For Nb2N (P-31m), we seek the share of N replaced by C that brings the volume per atom to 13.880 Å³, allowing a deviation of 0.020 Å³. The values come from VASP calculations with PBE. Calculations are available at 0, 33.3, 66.7 and 100 % and at no other settings.

The search opens with a run at 100 %, which gives 14.252 Å³. Too high a value from the first run, made at the end of the available range, leaves only one direction open. The next run therefore uses 66.7 % and gives 14.078 Å³. Drawing a straight line through the two latest points, one expects the target at roughly 29 %. At 33.3 %, the nearest setting available, the calculation gives 13.887 Å³. With 13.887 Å³ at 33.3 %, the target of 13.880 Å³ is reached within the tolerance. The search took three runs.